## Search among crystals that contain mercury for a target minimum direct gap

The aim is to identify which of 10 crystals that contain mercury has a minimum direct gap of 0.48 eV within 0.05 eV. Candidates are calculated one after another with PBEsol in the unnamed code. Values of formation energy from earlier calculations are given for each candidate in the following table.

```
candidate,structure,formation energy (eV/atom)
MgHgTe2,P3m1,-0.4731
Zn5HgS6,P3m1,-0.7038
MgCd2HgS4,I-42m,-0.7246
Al4HgAs4Se,R3m,-0.3985
Zn3HgSe4,Cm,-0.5311
Zn3HgS4,P3m1,-0.6456
BeCdHgSe3,P3m1,-0.4172
Be7HgTe2Se6,Amm2,-0.5783
Mg2Cd2HgTeSe4,C2,-0.6862
Mg7HgTe2Se6,Amm2,-0.9777
```

Earlier results for crystals that contain mercury show that those with a higher formation energy mostly have a smaller minimum direct gap. This is used to guide the choice of candidates. For MgCd2HgS4, the first candidate, the calculated minimum direct gap is 1.12 eV. This result is above the target, so a crystal with a higher formation energy is taken next: Zn3HgSe4, whose formation energy is −0.5311 eV/atom. It gives 0.46 eV. This crystal is therefore accepted as the one looked for, and the search is concluded.